This entry searches for the pressure at which the change in volume per atom of TaNbRu2 (I4/mmm) is −3.742 %, allowing 0.100 %. PBE calculations in VASP supply the values. The setup allows runs at 2.5, 5, 7.5 and 10 GPa, with no settings in between or beyond these.

First run: at 2.5 GPa, the value is −0.994 %. The value from the first run, taken at an end of the range, was too high. The settings left to try all lie on the same side of it. Of these, 7.5 GPa is next, with a result of −2.838 %.

From the last two runs, a linear estimate gives 10.0 GPa. The closest setting available is 10 GPa, and it gives −3.697 %. This meets the target of −3.742 % within the tolerance, which ends the search.